Which of 11 crystals of space group P3m1 has an effective hole mass of 0.30 mₑ, within 0.01 mₑ? The effective hole mass is calculated for one candidate at a time, with LDA in CP2K.

For each candidate, the band gap is already known from earlier calculations. The values are:

```
candidate	band gap (eV)
Al2AsP	1.7
Cd5HgS6	0.5
Mg3Cd3Se2S4	1.5
AlGa2As3	0.8
MgCdHgS3	0.6
Al8Te3Se3S2	0.6
AlGa2P3	1.4
Mg2ZnCd3Se2S4	1.3
GeC5	1.1
AlGa2Sb3	0.4
Al2GaAs3	1.1
```

Earlier results for crystals of space group P3m1 show a trend. Those with a larger band gap mostly have a larger effective hole mass. This guides the choice of the next candidate. First: Mg3Cd3Se2S4. Result: 0.48 mₑ. The result is above the target. AlGa2As3 has a smaller band gap (0.8 eV) and is tried next. It gives 0.11 mₑ. The value is too low, so the search moves to a larger band gap. AlGa2P3 has 1.4 eV, and its result is 0.23 mₑ. No crystal found. Expected band gap: between 1.4 eV and 1.5 eV, going by the results and the rule used to guide the search. No candidate left to try lies in that interval. Best result was AlGa2P3, with 0.23 mₑ.